# Candidates among crystals of space group Pm for a specified longitudinal speed of sound

This brief looks among 11 crystals of space group Pm for one with a longitudinal speed of sound of 4.963 km/s, with a tolerance of 0.090 km/s. Runs use MACE-MPA-0 in MACE, one candidate at a time. I start from the mean nearest-neighbour distances of the candidates, which earlier calculations provide:

| candidate | mean nearest-neighbour distance (Å) |
|---|---|
| AlCu3Ag3Sn | 2.67 |
| NiPdPt6Si8 | 2.41 |
| ZrHf3Si2C2 | 2.31 |
| AlCd2Ni | 2.57 |
| Ni2PtIrSi4 | 2.35 |
| Pt3Ir5WMo7 | 2.71 |
| Li10PNCl4 | 2.27 |
| Al4Te2SeS | 2.48 |
| SiGe3Sn2N8 | 1.85 |
| Al2Ga2SbAs3 | 2.50 |
| Hf3Nb2Cr3N8 | 2.13 |

Guide for the choice: in earlier results for crystals of space group Pm, crystals with a larger mean nearest-neighbour distance have mostly had a lower longitudinal speed of sound.

I start with Al4Te2SeS, which gives 3.893 km/s. That is too low, so I turn to a crystal with a smaller mean nearest-neighbour distance: Li10PNCl4, at 2.27 Å. It gives 5.692 km/s. A straight line through the last two results puts the target at a mean nearest-neighbour distance of about 2.36 Å. Of those left, Ni2PtIrSi4 comes nearest (2.35 Å), and it gives 5.478 km/s. That is too high, so I turn to a crystal with a larger mean nearest-neighbour distance: NiPdPt6Si8, at 2.41 Å. It gives 4.964 km/s. This crystal meets the target, which ends the search after four runs.